At which biaxial strain in the (0001) plane does the volume per atom of MgZn3O4 (P3m1) reach 12.03 Å³, within 0.02 Å³? We answer this with PET-OMAD-S calculations in UPET. Only a fixed set of settings can be used. These are -2, -1, 0, +1 and +2 %.

The first setting is 0 %. It gives 11.84 Å³. So far the result is too low. Because stretching a crystal usually gives it more volume, the next setting is +2 %. It gives 12.04 Å³. It is within the tolerance. So two runs were enough to reach the target. An interpolation between the runs puts exactly 12.03 Å³ at about +1.90 %.